This page records a search for the biaxial strain in the (0001) plane that brings the mean nearest-neighbour distance of MnZnO3 (R32) to 1.8981 Å (tolerance 0.0010 Å), using PBEsol as implemented in the unnamed plane-wave code. Results can be obtained at -3, -1.5, 0, +1.5 and +3 %, but not at intermediate or further settings.

The first run, at 0 %, gives 1.9095 Å.

The result up to this point is too high. Given that stretching a crystal usually moves its atoms apart, the setting -1.5 % is taken next, and it gives 1.9015 Å.

The last step went in the right direction but not far enough, so the next run is at -3 %, which gives 1.8941 Å.

Neither -3 % nor -1.5 %, the two neighbouring settings whose results enclose 1.8981 Å, comes within the tolerance. The nearer result belongs to -1.5 % and amounts to 1.9015 Å. A linear estimate between the two points gives about -2.2 % for the target.